**Dependence of the volume per atom of Ti4Ni3PtSi4 (Pm) on biaxial strain in the (001) plane**

At which biaxial strain in the (001) plane does the volume per atom of Ti4Ni3PtSi4 (Pm) come to 13.84 Å³, within a tolerance of 0.02 Å³? This is established through calculations with CHGNet 0.3.0 using the chgnet package. For this purpose, computations are limited to the values -2.4, -1.2, 0, +1.2 and +2.4 %.

The search begins at +2.4 %, where the result is 13.89 Å³. It is known that stretching a crystal usually gives it more volume. As the value at this stage is too high, the search proceeds to +1.2 %, which gives 13.81 Å³. Although the results for the adjacent settings +1.2 % and +2.4 % enclose the target of 13.84 Å³, both lie outside the tolerance. Of the two, +1.2 % gives the closer value, 13.81 Å³. On a linear interpolation the target would be reached at about +1.6 %.